Here are 12 crystals that contain strontium. We want one whose Young's modulus comes to 146 GPa, within 3 GPa. Candidates are calculated one after another with PBEsol in VASP 6.6.1. For each candidate, the formation energy comes from earlier calculations. They are listed below.

\begin{tabular}{lr}
\hline
candidate & formation energy (eV/atom) \\
\hline
SrSbH (R3m) & -0.56 \\
Sr2HN (R-3m) & -0.71 \\
SrAgTeF (P4/nmm) & -1.95 \\
BaSrZr2O6 (Pmm2) & -3.38 \\
SrPt2O6 (P-31m) & -1.12 \\
SrCaFe4As4 (Cmmm) & -0.59 \\
SrSn3Te4 (Pm-3m) & -0.62 \\
SrCdF4 (P4/nmm) & -3.05 \\
SrHfS3 (P3m1) & -1.64 \\
Sr2Ti2P2OF2 (I4/mmm) & -2.46 \\
Sr6HfO8 (Fm-3m) & -3.04 \\
Sr3CaS4 (Pm-3m) & -2.17 \\
\hline
\end{tabular}

For crystals that contain strontium, the formation energy and the Young's modulus tend to move in opposite directions. Earlier results show that a higher formation energy mostly means a lower Young's modulus. The search follows that hint. The first candidate is BaSrZr2O6. Its Young's modulus comes out at 214 GPa. That is too high, so the next candidate should have a higher formation energy. The choice is SrAgTeF, whose formation energy is −1.95 eV/atom. It gives 61 GPa. A linear estimate from the last two results points to a formation energy near −2.74 eV/atom. The closest remaining candidate is Sr2Ti2P2OF2, with −2.46 eV/atom. Its result is 123 GPa. The result is too low. The next pick is Sr6HfO8, with a lower formation energy of −3.04 eV/atom. It returns 147 GPa. That result is close enough to the target of 146 GPa. The search ends with this crystal.